Among 8 tin-doped crystals that contain tellurium, I looked for one with a maximum gap near the Fermi level of 0.204 eV, give or take 0.020 eV. Each candidate was calculated separately with r2SCAN in VASP. Earlier calculations give the following change in volume per atom for the candidates:

\begin{tabular}{lrrr}
\hline
candidate & crystal structure & defect & change in volume (\%) \\
\hline
HgTe & zinc blende & Sn-doped, cell of 32 atoms & -0.371 \\
Ga2Te5 & I4/m & Sn-doped, cell of 28 atoms & 1.349 \\
ZnCu2SiTe4 & I-42m & Sn-doped, cell of 32 atoms & 0.026 \\
Bi2TeO2 & I4/mmm & Sn-doped, cell of 25 atoms & 0.823 \\
ZnTe & zinc blende & Sn-doped, cell of 32 atoms & 3.177 \\
Ga2TeS2 & I4\_1md & Sn-doped, cell of 30 atoms & 2.109 \\
GaCd2AgTe4 & I-42m & Sn-doped, cell of 32 atoms & 2.094 \\
NaLiGeTeO6 & R3 & Sn-doped, cell of 40 atoms & 2.659 \\
\hline
\end{tabular}

Looking at earlier results for tin-doped crystals that contain tellurium, those with a larger change in volume per atom tend to have a larger maximum gap near the Fermi level. I used that to pick candidates.

First up: Sn-doped Bi2TeO2, with a maximum gap near the Fermi level of 0.258 eV.

That's above the target. Next is Sn-doped ZnCu2SiTe4, whose change in volume per atom is smaller at 0.026 %, and it gives 0.287 eV.

Sn-doped ZnCu2SiTe4 went in the opposite direction to what the change in volume per atom suggested, so the change in volume per atom is only a rough guide. Since the result is above the target, I picked a crystal with a smaller change in volume per atom, Sn-doped HgTe with -0.371 %, and got 0.209 eV.

This one meets the target of 0.204 eV, so the search ends here after three runs.